### Tuning the band gap of Ga3Sb2As (I-4m2) by share of Ga replaced by Al

For Ga3Sb2As (I-4m2), we look for the share of Ga replaced by Al that gives a band gap of 0.90 eV within 0.03 eV, using LDA calculations in SIESTA. Runs are possible only at 16.7, 50, 83.3 and 100 %, and the search therefore stays within this set.

We start at 16.7 % and obtain 0.30 eV. With the first setting at the edge of the range and its value too low, the search has only one direction to go. It proceeds to 50 %, which gives 0.63 eV. Drawing a straight line through the last two results, we expect the target at about 77 %. The run at 83.3 %, the nearest setting, yields 0.91 eV. That meets the tolerance, so no further run is needed.